This search looks for the strain along [0001] under uniaxial stress that brings the uniaxial stress of Li3NbFe3O8 (R-3m) to -1.811 GPa within 0.200 GPa. All runs use PBE in VASP 6.6.1. The available settings were limited to -1.5, -0.75, +0.75 and +1.5 %.

A first run is made at -0.75 % and gives -0.956 GPa.

So far the result is too high, and because more stretching needs more tensile stress, the search moves to -1.5 %. There the calculation gives -1.936 GPa. With this value inside the tolerance, the search stops after two runs.